Our task is to find a crystal. It should have a transverse speed of sound of 3.6 km/s, within 0.1 km/s. The candidates are 11 crystals that contain niobium, and we calculate them one by one with PET-OMat-S in UPET. We already know the mean nearest-neighbour distance for every candidate from earlier calculations. Here they are.

| candidate | mean nearest-neighbour distance (Å) |
|---|---|
| Nb4Cr2C3 (P-3m1) | 2.1130 |
| Nb3Co3Si2Ge (P-6) | 2.4601 |
| ZrTi3NbN5 (I4mm) | 2.1182 |
| NbCo6Mo (P-6m2) | 2.4964 |
| Hf2Ti2NbN5 (R3m) | 2.1895 |
| TiNbRu2 (P4/mmm) | 2.6816 |
| TaNbAl10Pt4 (Cmmm) | 2.6305 |
| Nb5VCoRh (Pmm2) | 2.5848 |
| TiNb3Co8 (P-4m2) | 2.4923 |
| Nb3V3Fe2 (R3m) | 2.5960 |
| Cs4NbBiCl12 (R-3m) | 2.7753 |

Earlier results for crystals that contain niobium show a trend. Those with a larger mean nearest-neighbour distance mostly have a lower transverse speed of sound. We use this to guide our choice. We start with Nb5VCoRh. The calculation gives 3.2 km/s. This result is too low. So we pick a crystal with a smaller mean nearest-neighbour distance. We choose TiNb3Co8, whose mean nearest-neighbour distance is 2.4923 Å. It gives 3.5 km/s. Here we have found the crystal we were looking for. No more candidates need checking.